Screening crystals of space group C2/m for a target formation energy

Which of 11 crystals of space group C2/m has a formation energy of −2.45 eV/atom, within 0.10 eV/atom? The formation energy is calculated with PBE in SIESTA, one candidate at a time.

The table lists the mean nearest-neighbour distance of every candidate, taken from earlier calculations.

```json
[
  {"candidate": "Li2YScS4", "mean nearest-neighbour distance (Å)": 2.620},
  {"candidate": "Zr7HfC8", "mean nearest-neighbour distance (Å)": 2.349},
  {"candidate": "Al5Cu4Ag", "mean nearest-neighbour distance (Å)": 2.516},
  {"candidate": "Zr2Nb2ReW", "mean nearest-neighbour distance (Å)": 2.855},
  {"candidate": "Ta3Nb4P7", "mean nearest-neighbour distance (Å)": 2.488},
  {"candidate": "Zr5CN4", "mean nearest-neighbour distance (Å)": 2.292},
  {"candidate": "Ge3Sn4", "mean nearest-neighbour distance (Å)": 2.931},
  {"candidate": "Al2CuAg2", "mean nearest-neighbour distance (Å)": 2.751},
  {"candidate": "Nb2O5", "mean nearest-neighbour distance (Å)": 1.873},
  {"candidate": "InAg7O4", "mean nearest-neighbour distance (Å)": 2.119},
  {"candidate": "HfSnO4", "mean nearest-neighbour distance (Å)": 2.080}
]
```

Earlier results show a pattern for crystals of space group C2/m. Those with a larger mean nearest-neighbour distance mostly also have a higher formation energy, which guides the next pick. The first candidate is Nb2O5. Its formation energy comes out at −2.69 eV/atom. Below the target. A larger mean nearest-neighbour distance is tried with HfSnO4 (2.080 Å), which gives −2.49 eV/atom. That matches the target of −2.45 eV/atom, so this is the crystal sought. The search ends after two runs.